Here the thickness of a hydrogen-capped film with (110) faces serves as the setting to be tuned. The goal is an ionisation energy of 3.13 eV for C (diamond), within 0.03 eV, as calculated with RPBE in SIESTA. The available runs cover the settings 3.8, 6.3, 8.8 and 11.4 Å. No other setting can be run.

The first run, at 3.8 Å, gives 3.94 eV. The first run was made at an extreme setting. Its result was too high. This left only the settings on one side as candidates. The next choice was 8.8 Å, which gave 3.21 eV. The target has not yet been reached in this direction. Continuing to 11.4 Å gives 3.13 eV. This value is within the tolerance. The search ends after three runs.